### Searching crystals of three elements for a target formation energy

Calculations with WC in SIESTA are run on one candidate at a time to find which of 11 crystals of three elements has a formation energy of -0.571 eV/atom, within 0.060 eV/atom.

Earlier calculations supply the volume per atom of the candidates, and the table below gathers these values.

| candidate | volume per atom (Å³) |
|---|---|
| TiCoBi (half-Heusler) | 17.720 |
| Ca3VN3 (Cmcm) | 15.531 |
| ZnSiS3 (R3c) | 16.802 |
| SiGe2Sn (R3m) | 25.380 |
| Ge2Sn5C3 (P3m1) | 20.671 |
| ZnGeS2 (R-3m) | 17.743 |
| Si2GeO6 (C222) | 14.664 |
| Ga5As3P2 (Imm2) | 22.083 |
| Ni2CuSn3 (R-3c) | 17.228 |
| In3SbN2 (I-4m2) | 21.249 |
| Li2PbO2 (C2/c) | 14.627 |

Among crystals of three elements, earlier results indicate that a larger volume per atom mostly goes with a higher formation energy, so the search was steered by the volume per atom of each candidate.

The search begins with In3SbN2, and the calculation gives 0.099 eV/atom.

Since the value lies above the target, the search moves to a smaller volume per atom and takes ZnGeS2 (17.743 Å³), which yields -0.564 eV/atom.

This crystal is the one that was looked for, and the search stopped here.